**The pressure at which CaY2CrO6 (R-3) reaches a given volume per atom**

The question here is what pressure brings the volume per atom of CaY2CrO6 (R-3) to 11.4 Å³, within 0.1 Å³. Runs with PBEsol in SIESTA are used to find it. Calculations exist at 0, 4, 8 and 12 GPa. Settings in between were not run.

At 0 GPa, the first calculation gives 12.4 Å³.

The value so far is too high. Since pressure lowers the volume per atom, the next run uses 4 GPa, which gives 12.0 Å³.

Moving further in the same direction, the run at 8 GPa gives 11.7 Å³.

The last two runs define a straight line that meets the target at about 12.0 GPa. The nearest setting available is 12 GPa, where the calculation gives 11.4 Å³.

This meets the target of 11.4 Å³ within the tolerance. The search took four runs in total.

The runs described above are summarised in the table below, in the order in which they were performed.

| pressure (GPa) | volume per atom (Å³) |
|---|---|
| 0 | 12.4 |
| 4 | 12.0 |
| 8 | 11.7 |
| 12 | 11.4 |